Screening crystals of space group P6_3/mmc for a target density

Which of 10 crystals of space group P6_3/mmc reaches a density of 2.2 g/cm³, within 0.2 g/cm³? To answer this, the density is computed with LDA in VASP for one candidate at a time.

For all candidates the mean atomic mass is known in advance, as the following table shows.

```
candidate,mean atomic mass (u)
TiFe2,53.19
NaNbO2,36.97
NaNbSe2,68.46
AlS,29.52
CaIn2,89.91
Ti2Ga,55.15
Pt2Si,139.41
ZrMn2,67.03
NaNbS2,45.00
AlInO3,37.96
```

For crystals of space group P6_3/mmc, a higher mean atomic mass has mostly been found together with a higher density in earlier results. The search uses this to decide which candidate to calculate next.

For Pt2Si, the first crystal calculated, the density is 16.0 g/cm³. This is too high, so the next candidate should have a lower mean atomic mass. The choice is AlS, whose mean atomic mass is 29.52 u, and it gives 2.3 g/cm³. With this value the crystal meets the requirement, and no further candidates need to be calculated.